### Adjusting the biaxial strain in the (0001) plane to reach a target volume per atom in Ga2In3As3P2 (R3m)

A value of the biaxial strain in the (0001) plane is looked for at which the volume per atom of Ga2In3As3P2 (R3m) lies within 0.020 Å³ of 25.761 Å³. The calculations are done in SevenNet 0.13.0 with SevenNet-0. Calculations can be run only at the following settings: -0.5, 0, +0.5 and +1 %.

To begin with, a calculation is made at 0 %. It gives 25.929 Å³.

A value that is too high has been obtained. As stretching a crystal usually gives it more volume, the next run is made at −0.5 %. This run yields 25.769 Å³.

The difference from the target, 25.761 Å³, is now within the tolerance, so the search can be ended.